# Screening crystals that contain antimony by minimum optical phonon frequency

The question was which of 10 crystals that contain antimony has a minimum optical phonon frequency of 25.62 cm⁻¹, within 2.00 cm⁻¹. The minimum optical phonon frequency had to be calculated with LDA in CP2K for one candidate at a time.

Earlier calculations provide the bulk modulus for all of the candidates, which I list here.

```
candidate            bulk modulus (GPa)
AlGaIn2Sb4 (P-4m2)                   51
GaInSbN (Pmm2)                       80
InBSb2 (P-4m2)                       66
Al3BiSbAs (P3m1)                     57
Ga3InSb3As (Cm)                      56
Al4Sb3As (P3m1)                      60
ScSb3Te2Se4 (R3m)                    42
GeBi2Sb2Te7 (P-3m1)                  44
Al3Sb2As (P3m1)                      61
AlBSbAs (R3m)                        85
```

To choose the next candidate, I relied on earlier results for crystals that contain antimony: those with a higher bulk modulus mostly show a higher minimum optical phonon frequency.

Starting with Al3Sb2As, I obtained a minimum optical phonon frequency of 48.22 cm⁻¹. That is too high, so I took a crystal with a lower bulk modulus next: GeBi2Sb2Te7, with a bulk modulus of 44 GPa. It gave 18.76 cm⁻¹. A linear estimate from the last two results gives a bulk modulus of about 48 GPa. The closest remaining candidate is AlGaIn2Sb4, with 51 GPa, which gave 38.62 cm⁻¹. I regret that the search ended without finding a crystal that meets the requirement. By the rule that guided it and by the results obtained, the bulk modulus of the wanted crystal should fall between 44 GPa and 51 GPa. No untried candidate lies in that interval. Of all the crystals computed, GeBi2Sb2Te7 came closest, with 18.76 cm⁻¹.